Finding the biaxial strain in the (11-20) plane that gives GaBP2 (P3m1) a set mean nearest-neighbour distance

We calculate the mean nearest-neighbour distance of GaBP2 (P3m1) with r2SCAN in VASP 6.6.1 at several values of the biaxial strain in the (11-20) plane until it equals 2.1167 Å within 0.0020 Å. Runs can be made at -1.6, -0.8, 0, +0.8 and +1.6 % only.

The run at 0 % comes out at 2.1004 Å.

Stretching a crystal usually moves its atoms apart. With the value too low, the search moves to +1.6 %, which gives 2.1175 Å.

The target of 2.1167 Å is met within the tolerance, and the search stops here.

Between the runs, an interpolation puts exactly 2.1167 Å at about +1.525 %.